# The pressure that brings WSiGe (I4mm) to the wanted minimum optical phonon frequency

For WSiGe (I4mm), I look for the pressure at which the minimum optical phonon frequency comes to 207.4 cm⁻¹, within 1.0 cm⁻¹, using PBEsol in the unnamed code. Keep in mind that the setup allows 0, 3, 6 and 12 GPa and nothing else.

The first run, at 0 GPa, gives 186.0 cm⁻¹. A value below the target came from the very first run, which used an extreme setting. Only the settings on the opposite side are left, and 3 GPa is tried next, giving 191.6 cm⁻¹. A straight line through the last two runs reaches the target at about 11.5 GPa. The nearest setting available is 12 GPa, and it gives 206.7 cm⁻¹. That is within the tolerance, and the search stops here.